### Search over biaxial strain in the (001) plane for a wanted volume per atom of La2WO6 (I-42m)

At which biaxial strain in the (001) plane would the volume per atom of La2WO6 (I-42m) come to 15.98 Å³, within 0.03 Å³? This was determined by PBEsol calculations in VASP. The workflow allowed runs at -2, -1, 0, +1 and +2 % and at no other settings.

The first run, at +1 %, gave 16.47 Å³. At this point the result was too high. It is known that stretching a crystal usually gives it more volume. The search therefore moved to 0 %, which gave 16.32 Å³. From the last two runs, a linear estimate placed the target near -2.3 %. The nearest available setting, -2 %, gave 16.00 Å³. This value was accepted as within the tolerance, which ended the search.